Search over 12 point defects in crystals that contain indium. Target maximum gap near the Fermi level: 2.183 eV within 0.070 eV. Each candidate is a separate PBEsol calculation in VASP 6.6.1. Known distances to the site's neighbours from earlier calculations, listed by candidate:

\begin{tabular}{lrrr}
\hline
candidate & crystal structure & defect & mean distance to neighbours (Å) \\
\hline
AlInO3 & R32 & 12.5\% Sn & 2.13 \\
Al5InSb6 & Pm & 16.7\% Sn & 2.70 \\
GaInP2 & R3m & Pb-doped, cell of 32 atoms & 2.62 \\
Al2GaInO6 & P-3m1 & Sn-doped, cell of 40 atoms & 2.03 \\
AlInAsP & R3m & Pb-doped, cell of 28 atoms & 2.75 \\
Al3Ga2InN6 & P3m1 & Cd-doped, cell of 36 atoms & 2.19 \\
AlGa4InP6 & P3m1 & Ti-doped, cell of 36 atoms & 2.40 \\
Al2InP3 & P3m1 & Mg-doped, cell of 24 atoms & 2.48 \\
Ga2InAsP2 & Imm2 & Sn-doped, cell of 30 atoms & 2.64 \\
Al2InN3 & P3m1 & O-doped, cell of 36 atoms & 2.09 \\
Sc2InN3 & Immm & O-doped, +2.4\% biaxial strain in the (001) plane, cell of 30 atoms & 2.36 \\
Ga5InP6 & Pmm2 & Zn-doped, cell of 24 atoms & 2.34 \\
\hline
\end{tabular}

Known trend for point defects in crystals that contain indium: as distance to the site's neighbours rises, maximum gap near the Fermi level mostly falls. The choice of candidates follows this. Candidate 1 is Pb-doped AlInAsP. The calculated maximum gap near the Fermi level is 0.677 eV. Too low. So the next pick has a smaller distance to the site's neighbours. AlInO3 with 12.5% Sn, with 2.13 Å, gives 2.174 eV. This crystal fits. The search is complete after two runs.